This section looks for a density of 5.36 g/cm³ among 14 crystals that contain lead, with a tolerance of 0.10 g/cm³. Calculations use PET-MAD-S 1.6 in UPET 0.3.1 and are done one by one. We already have the mean atomic mass for every candidate, as follows.

```
candidate    structure  mean atomic mass (u)
Pb2NCl            R-3m                115.96
Pb4Se3S           Pmmm                137.22
Si5PbN8            I-4                 32.83
La5Pb3        P6_3/mcm                164.52
Cd2CuAuPb2        F222                149.96
BaPbBiSbS6          Cm                 86.76
Si5Ge6Pb            Cm                 65.28
Mg3Pb5SeS7         R3m                 88.27
CdPb2Te2Se        P3m1                143.50
MgCdSn2PbS5       Fmm2                 74.16
Pb5Br8Cl2         P4/n                116.41
Sn2Pb2Te3Se       C2/m                139.20
Sn3PbF12        P4/mmm                 49.46
Li2AgPb          F-43m                 82.24
```

Among crystals that contain lead, earlier results link a higher mean atomic mass to a higher density in most cases. We use this to choose. The first candidate is Pb4Se3S. Its density comes out at 7.89 g/cm³. The result exceeds the target. We move to Li2AgPb, with a lower mean atomic mass of 82.24 u, and get 7.24 g/cm³. To bring the value down, a crystal with a lower mean atomic mass is chosen. This is Sn3PbF12 (49.46 u), which gives 3.77 g/cm³. Drawing a straight line through the last two results gives a mean atomic mass near 64.48 u. Next is Si5Ge6Pb, with 65.28 u. It gives 4.74 g/cm³. A linear estimate from the last two results gives a mean atomic mass of about 75.39 u. The closest remaining candidate is MgCdSn2PbS5 (74.16 u), which gives 5.32 g/cm³. This crystal matches the target. No further candidates are needed.